The task: find the pressure at which KTaO3 (cubic perovskite) has an elastic constant C12 of 85.11 GPa, give or take 0.50 GPa. Each trial is a PET-OMAD-S calculation run in UPET. Keep in mind that results can be obtained for 0, 2, 4 and 6 GPa only, so those are the settings we can check.

We start at 0 GPa. The result is 74.64 GPa.

We began at one end of the range and got a value below the target. The search can only continue in one direction now. Trying 2 GPa gives 78.08 GPa.

Drawing a straight line through the last two points, we expect the target near 6.1 GPa. We run the closest setting, 6 GPa, and get 84.83 GPa.

This is within the tolerance, so the search ends here.